Calculations with VASP, using PBE, are employed to determine the thickness of a film with (11-20) faces at which the density of states near the Fermi level of ZrHfCN (P3m1) equals 0.523 states/eV per atom to within 0.006 states/eV per atom. Calculations are, however, available only at 4.8, 6.4, 8 and 9.6 Å, so the answer must be drawn from these settings alone.

The calculation at 4.8 Å returns 0.593 states/eV per atom.

At the extreme setting tried first, the value came out too high. This leaves only the settings on one side of it, and of these 8 Å is the next to be tried, yielding 0.506 states/eV per atom.

Since 4.8 Å and 8 Å bracket the target, 6.4 Å, lying between them, is tried next and yields 0.521 states/eV per atom.

As this is within the tolerance of the target, the search is complete, having required three runs in all.